**ScTaO4 (P-4m2): finding the pressure that gives a target lattice parameter a**

At which pressure does the lattice parameter a of ScTaO4 (P-4m2) come to 3.4467 Å, within 0.0020 Å? This is determined here by calculations with LDA, carried out in VASP 6.6.1. Runs can be performed at 0, 2, 4 and 8 GPa, and at no settings in between.

At 0 GPa, the first calculation gives a value of 3.4621 Å. At this point the result is too high. It is known that pressure usually shortens the lattice parameters. This points the search toward 2 GPa, where the value is 3.4541 Å.

A linear estimate from the last two results places the target near 3.9 GPa, so the next run is at 4 GPa, the closest available setting. It yields 3.4465 Å. That value is close enough to the target of 3.4467 Å, and no further runs are needed.